A crystal with the wanted formation energy among crystals that contain zirconium

This search covers 10 crystals that contain zirconium. The aim is a formation energy of -0.57 eV/atom, within 0.09 eV/atom, calculated with SevenNet-0 in SevenNet 0.13.0, one crystal after another. Known beforehand for all candidates, the mean atomic mass is:

| candidate | structure | mean atomic mass (u) |
|---|---|---|
| BaNaZrBiO6 | F-43m | 56 |
| SrZr2PbO6 | I-42m | 57 |
| ZrTiPb2O6 | Imm2 | 65 |
| ScZr3HfAlN2 | P3m1 | 69 |
| Ce2ZrO6 | P-3m1 | 52 |
| ZrHf | WC type | 135 |
| ZrTiMoN3 | P3m1 | 46 |
| Zr4Hf2C3N3 | C2/m | 67 |
| Zr10Al3Sb3 | P-62m | 85 |
| Ba2ZrSnO6 | P4/mmm | 58 |

Within crystals that contain zirconium, earlier results show that a higher mean atomic mass mostly means a higher formation energy. The search relies on this rule for these crystals only. First candidate: Zr4Hf2C3N3. Its formation energy comes out at -1.38 eV/atom. Too low. We pick Zr10Al3Sb3 with a higher mean atomic mass of 85 u and obtain -0.58 eV/atom. The result meets the target of -0.57 eV/atom, so this crystal is the answer.